The task is to find the biaxial strain in the (10-10) plane at which the mean nearest-neighbour distance of BaZrPI (R3m) reaches 2.8227 Å, within 0.0010 Å. Each run is a PBEsol calculation in VASP 6.6.1. The workflow accepts -2.4, -1.6, -0.8 and 0 % as settings and no others.

The search starts at 0 %, where the result is 2.8338 Å. It is known that stretching a crystal usually moves its atoms apart. As the value so far is too high, -0.8 % is the appropriate next setting. It yields 2.8265 Å.

The last step was in the right direction but short of the target. The run at -2.4 % yields 2.8124 Å. From the last two runs, a linear estimate places the target at about -1.23 %. At -1.6 %, the nearest setting available, the result is 2.8196 Å. Between -1.6 % and -0.8 % the result passes the target of 2.8227 Å, but both values stay outside the tolerance and no further setting is available. The best result is 2.8196 Å, at -1.6 %. A straight line through the two results reaches the target at about -1.24 %.

The complete sequence of runs, as performed, is given in the table that follows.

```
strain (%)  mean nearest-neighbour distance (Å)
0                                        2.8338
-0.8                                     2.8265
-2.4                                     2.8124
-1.6                                     2.8196
```